# Selecting from films with (110) faces by ionisation energy

This brief records a search among 9 films with (110) faces for an ionisation energy of 8.9 eV (tolerance 0.1 eV). Each candidate is calculated in turn with GPAW at the HSE06@PBE level. The geometries were not optimised in these runs but taken from relaxations performed with r2SCAN.

For each candidate, the band gap has already been calculated. These values are as follows.

| candidate | crystal structure | film | band gap (eV) |
|---|---|---|---|
| LiCl(110) | rock salt | 8.9 Å | 6.256 |
| Li2Se(110) | antifluorite | 17.0 Å | 3.939 |
| Cs2SiF6(110) | Fm-3m | 6.3 Å | 8.404 |
| NaNO2(110) | Imm2 | 14.8 Å | 4.353 |
| SrCl2(110) | fluorite | 7.3 Å | 5.586 |
| MgSnAs2(110) | I-42d | 10.8 Å | 1.400 |
| Cd3SeS2(110) | Cmc2_1 | 18.8 Å | 2.139 |
| CdGeP2(110) | I-42d | 4.0 Å | 1.870 |
| C(110) | diamond | 5.0 Å, H-capped | 3.187 |

For films with (110) faces, previous results indicate that the ionisation energy is mostly higher where the band gap is larger. The choice of candidates is guided accordingly.

Calculation begins with Li2Se(110), which gives 5.8 eV.

The value lies below the target. Moving to a larger band gap, the next choice is Cs2SiF6(110) (band gap: 8.404 eV), with the result 9.5 eV.

Being too high, the last result points to a smaller band gap. LiCl(110), with 6.256 eV, is calculated next and gives 7.6 eV.

The search ends without a match. Based on the results so far and the rule guiding the search, the wanted crystal should have a band gap between 6.256 eV and 8.404 eV, yet none of the untried candidates falls in that range. The closest result was that of Cs2SiF6(110), at 9.5 eV.